For BN (zinc blende), the biaxial strain in the (001) plane that brings the volume per atom to 5.66 Å³ within 0.02 Å³ was sought through calculations with revTPSS in VASP 6.6.1. The settings available for the runs are limited to -4.5, -3, -1.5 and 0 %.

The calculation at 0 %, the first of the series, gave 5.93 Å³. Because stretching a crystal usually gives it more volume, a value that is too high indicates on which side the next setting should lie. Accordingly, −1.5 % was tried, with a result of 5.79 Å³.

A linear estimate from the last two runs places the target near −2.9 %. The run was made at −3 %, the closest setting available, and gave 5.65 Å³. This lies within the tolerance, and the search was ended after three runs.